### Locating a target lattice parameter a for Al3Co2Ag (Cm) by scanning the pressure

We determine the pressure at which the lattice parameter a of Al3Co2Ag (Cm) reaches 9.145 Å within 0.005 Å, using PBE calculations in VASP. Runs are available at 0, 1.5, 3 and 4.5 GPa and at no intermediate values.

A first calculation at 1.5 GPa returns 9.174 Å. At this stage the result is too high. It is known that pressure usually shortens the lattice parameters. The search therefore moves to 3 GPa, which yields 9.143 Å.

Agreement with the target of 9.145 Å is within the tolerance, which concludes the search after two runs. An interpolation between the runs places the exact value of 9.145 Å near 2.90 GPa.